**Selecting one of the crystals of space group Pm-3m that contain fluorine by its mean nearest-neighbour distance**

Our task is to find, among 10 crystals of space group Pm-3m that contain fluorine, a crystal whose mean nearest-neighbour distance equals 2.6143 Å within 0.0300 Å. Calculations with PBEsol in VASP are carried out for one candidate at a time.

For all candidates, the mean atomic mass is known in advance. The values are as follows.

| candidate | mean atomic mass (u) |
|---|---|
| NaLi3F4 | 15 |
| K4Br3F | 52 |
| Cs3NaF4 | 62 |
| Cs3RbF4 | 70 |
| Mg3CdF8 | 28 |
| Ba3CdF8 | 56 |
| MgCd3F8 | 43 |
| Cs3LiF4 | 60 |
| Cs3KF4 | 64 |
| BaCd3F8 | 52 |

For crystals of space group Pm-3m that contain fluorine, earlier results indicate that the mean nearest-neighbour distance is mostly larger where the mean atomic mass is higher. The choice of candidate is guided accordingly. The first candidate is Mg3CdF8. Its mean nearest-neighbour distance comes out as 2.1765 Å. The result falls short of the target. We therefore turn to BaCd3F8, whose mean atomic mass is higher at 52 u, and obtain 2.3916 Å. The value lies below the target, which points to a crystal with a higher mean atomic mass. For Cs3NaF4, with 62 u, the result is 2.8962 Å. Assuming a straight-line relation between the last two results, we arrive at a mean atomic mass of about 56 u. Taking Ba3CdF8, at 56 u the nearest remaining, we find 2.4785 Å. From a linear estimate based on the last two results, the target should lie at a mean atomic mass of about 58 u. The nearest candidate left is Cs3LiF4 (60 u), which gives 2.8840 Å. Let us summarize the search. Following its rule and the results gathered, one expects the desired crystal to have a mean atomic mass no lower than 56 u and no higher than 60 u. Inspection of the remaining candidates shows that none has a mean atomic mass in this interval, so the search yields no crystal. For comparison, Ba3CdF8 gave the closest value, 2.4785 Å, over the five runs carried out.